Here the task is to tune the pressure until the longitudinal speed of sound of LiH (rock salt) is 11.913 km/s, within 0.100 km/s. The runs are done with PBEsol in Quantum ESPRESSO. You can only run the calculation at the following settings: 0, 5, 10 and 20 GPa.

The calculation at 0 GPa comes out at 10.749 km/s. Our first run sat at the end of the range of settings, and its value came out too low. Only settings on one side remain, so we try 10 GPa next, which gives 12.300 km/s.

We know the target lies between the results at 0 GPa and 10 GPa. So we calculate at 5 GPa, between these two, and obtain 11.647 km/s. The target of 11.913 km/s sits between the results for 5 GPa and 10 GPa, but no setting lies between these two, and neither result is within the tolerance. The closest is 5 GPa, with 11.647 km/s. A straight line through both results hits the target at about 7.0 GPa.